For ZrHf2CN (R3m), the biaxial strain in the (0001) plane is sought that gives a mean nearest-neighbour distance of 2.2231 Å to within 0.0005 Å. Each setting is evaluated with PBEsol in Quantum ESPRESSO 7.5. Because the runs were restricted to -1.5, -1, -0.5 and 0 %, intermediate settings are not considered here.

Starting at 0 %, the calculation returns 2.2266 Å. Given that stretching a crystal usually moves its atoms apart, and that the present value is too high, the setting -0.5 % follows. Its result is 2.2233 Å. With this value inside the tolerance, no further runs are needed.